Adjusting biaxial strain in the (001) plane to reach a target band gap for Al4Bi2O9 (Pbam)

Which biaxial strain in the (001) plane gives Al4Bi2O9 (Pbam) a band gap of 3.23 eV, within 0.01 eV? Each run is an LAK calculation in VASP. Before the calculations, each structure was relaxed using PBEsol. Runs are limited to -2.25, -1.5, -0.75 and 0 %.

Initial setting 0 % gives 3.31 eV.

With the first run at one end of the range and its value too high, there is only one direction left to search. -1.5 % comes next and yields 3.23 eV.

This meets the target within the tolerance, and no further runs are needed.